The transverse strain of FeCoNi5Pt (P4/mmm) is to be brought to 0.3 %, within 0.1 %, by adjusting the strain along [110] under uniaxial stress. All runs use PET-OMat-S in UPET 0.3.1. The admissible settings are limited to -2.4, -1.2, +1.2 and +2.4 %.

The run at +2.4 % returns -0.7 %. At this stage the result is too low. It is known that a crystal that is stretched in one direction usually shrinks across it. The search therefore moves to -1.2 %, where the value is 0.3 %. This meets the target within the tolerance. The search concludes after two runs.